Using PET-OMat-S in UPET 0.3.1, I searched 13 arsenic-doped crystals for a substitution energy of 2.05 eV, within 0.08 eV, one calculation at a time.

Earlier calculations already give the change in volume per atom of each candidate, and I have collected them in the table below.

```
candidate    crystal structure                                                               defect  change in volume (%)
MgCd5S6                   P3m1                                           As-doped, cell of 36 atoms                 1.011
CdHg2Se2S               Cmc2_1                                           As-doped, cell of 36 atoms                 0.747
SiGe                  wurtzite                                           As-doped, cell of 36 atoms                 0.077
Al3In3Sb4P2               P3m1                                           As-doped, cell of 36 atoms                 0.613
TaNO                    P2_1/c                                           As-doped, cell of 48 atoms                 3.042
Si3C                     P-4m2  As-doped, +1.2% biaxial strain in the (001) plane, cell of 32 atoms                −0.234
GaP                zinc blende                                           As-doped, cell of 32 atoms                 0.807
ScIn3S6                     R3                                           As-doped, cell of 30 atoms                 1.379
Mg2InSbN4               Pmn2_1                                           As-doped, cell of 32 atoms                −2.024
WSi2                    I4/mmm                                           As-doped, cell of 27 atoms                 0.805
CuAu3Sn4                 P-3m1                                           As-doped, cell of 32 atoms                −0.672
ScInTe2                    R3m                                           As-doped, cell of 28 atoms                −1.736
Si5Ge                     C2/m                                           As-doped, cell of 24 atoms                −0.059
```

In earlier results for arsenic-doped crystals, a larger change in volume per atom is mostly paired with a higher substitution energy. I used that pattern to decide which candidate to try. First up is As-doped Mg2InSbN4, with a substitution energy of −0.40 eV. That is too low, so next comes a crystal with a larger change in volume per atom: As-doped Si5Ge, with −0.059 %. It gives 0.29 eV. The value is too low, so the next candidate has a larger change in volume per atom: As-doped ScIn3S6, at 1.379 %, giving 1.98 eV. That value is what I was looking for, so the search ends with this crystal.